**Search over pressure for a target lattice parameter c of HfMoN2 (P-6m2)**

The target was a lattice parameter c of 10.276 Å, within 0.003 Å, for HfMoN2 (P-6m2), to be reached by choosing the pressure. The calculations were done with PET-OMat-S in UPET 0.3.1. The calculations could be set up only at the following settings: 0, 4, 8 and 12 GPa.

The starting point was 0 GPa, where the value came out as 10.328 Å. The last value was too high. The next setting, 4 GPa, was taken from the side indicated by the fact that pressure usually shortens the lattice parameters, and the run gave 10.301 Å. A straight line through the last two runs reached the target at about 7.7 GPa. The nearest available setting was 8 GPa, which gave 10.278 Å. Since this lay within the tolerance, the search was complete.